A search of crystals that contain zinc for a given formation energy

Among 12 crystals that contain zinc, which has a formation energy of -0.750 eV/atom, within 0.090 eV/atom? We calculate the formation energy for one candidate after another with PBE in Quantum ESPRESSO. The table lists the known mean atomic mass of every candidate.

```
candidate,structure,mean atomic mass (u)
ZnCrTlFe,P4mm,94.4
ScZn3GaO6,R3m,37.0
Mg3ZnO4,P2_1/m,25.3
Zn7HgSe8,Pm,80.6
Zn4TeSe2S,Ama2,72.4
Zn6Se5S,Cm,68.3
MgZnFeNi,Pmm2,51.1
ZnSn2O5,Cmcm,47.8
Mg2Zn3CdO6,P31m,37.8
Zn4SiSnO8,F-43m,38.3
La2ZnMo3O10,I-4m2,49.4
Zn2NiAu,P4/mmm,96.6
```

The choice is guided by a trend seen in earlier results for crystals that contain zinc: a higher mean atomic mass mostly comes with a higher formation energy.

1. The first candidate is ZnSn2O5. Its formation energy comes out as -1.502 eV/atom.
2. This is too low, so a crystal with a higher mean atomic mass is tried next: Zn6Se5S, whose mean atomic mass is 68.3 u. It gives -0.713 eV/atom.

The result meets the target of -0.750 eV/atom, so this is the crystal that was looked for.